The minimum direct gap of crystals of three elements and the search for a target value

Among 10 crystals of three elements, one with a minimum direct gap of 2.55 eV, within 0.08 eV, is sought. Candidates are calculated one at a time with optB88-vdW in VASP. The following values of volume per atom for the candidates come from earlier calculations.

| candidate | volume per atom (Å³) |
|---|---|
| AlGaO3 (Imma) | 9.3 |
| AlSiS (R-3m) | 21.7 |
| ScAgF4 (R-3m) | 13.3 |
| AlSiSe (R-3m) | 23.8 |
| ZrPtSi (half-Heusler) | 19.3 |
| AlIn2N3 (P6_3mc) | 14.1 |
| LaAgO2 (R-3m) | 19.5 |
| TiPtSi (half-Heusler) | 17.1 |
| AlSiTe (R-3m) | 27.6 |
| MgP2O6 (C2/m) | 11.2 |

The choice rests on earlier results for crystals of three elements, in which a larger volume per atom mostly comes with a smaller minimum direct gap.

Calculated first, ZrPtSi gives a minimum direct gap of 1.83 eV.

The value falls short, so the next candidate has a smaller volume per atom: TiPtSi (17.1 Å³), giving 1.69 eV.

With TiPtSi, the result moves away from the target despite its volume per atom. The rule of thumb is only a guide, and the search continues. Since the value is too low, ScAgF4 follows, with its smaller volume per atom of 13.3 Å³. The result is 2.52 eV.

Its result matches the target of 2.55 eV within the tolerance, and the search stops after three runs.